The task is to locate the share of In replaced by Al for which the volume per atom of GaIn3Se4 (I-42m) equals 26.2 Å³, with a tolerance of 0.2 Å³. All runs use r2SCAN in VASP. Runs can be carried out at 0, 33.3, 66.7 and 100 %, and at no other settings.

At 66.7 %, the initial calculation yields 25.0 Å³. Too low a value after one run leaves the direction open, so 0 % is tried next and gives 27.2 Å³. From a straight line through the latest two points, the target is expected at about 30 %. The next run therefore uses 33.3 %, the closest available setting, and yields 26.2 Å³. With this value inside the tolerance, no further runs are needed.

All calculations made in the course of the search appear in the following table, in chronological order.

```
share replaced (%)  volume per atom (Å³)
66.7                                25.0
0                                   27.2
33.3                                26.2
```